Calculations with PBEsol in VASP serve to find the biaxial strain in the (0001) plane that brings the density of Hf2NbO6 (P-3m1) to 9.50 g/cm³, to within 0.02 g/cm³. Calculations are available only at -3, -1.5, 0, +1.5 and +3 %, so the answer must be chosen from these settings.

A first calculation at 0 % yields 9.68 g/cm³.

It is known that stretching a crystal usually lowers its density. The present value is too high, so the search moves to +3 % and obtains 9.49 g/cm³.

The result is within the tolerance, which ends the search after two runs.

Interpolation between the runs puts the exact value of 9.50 g/cm³ at about +2.84 %.